## Finding the biaxial strain in the (001) plane at which ZnSe (rock salt) reaches a target mean nearest-neighbour distance

For ZnSe (rock salt), the biaxial strain in the (001) plane is varied until the mean nearest-neighbour distance comes to 2.6343 Å, within 0.0030 Å. The calculations use r2SCAN in the unnamed code. Only the settings 0, +1, +2 and +3 % are available for runs.

The first run, at 0 %, gives 2.6582 Å. The value from the first run, taken at a range limit, exceeds the target. The search continues on the one open side with +2 %, which gives 2.6143 Å.

A straight line through the last two runs reaches the target at about +1.1 %. The nearest available setting is +1 %, which gives 2.6354 Å. This matches the target within tolerance. Three runs in total.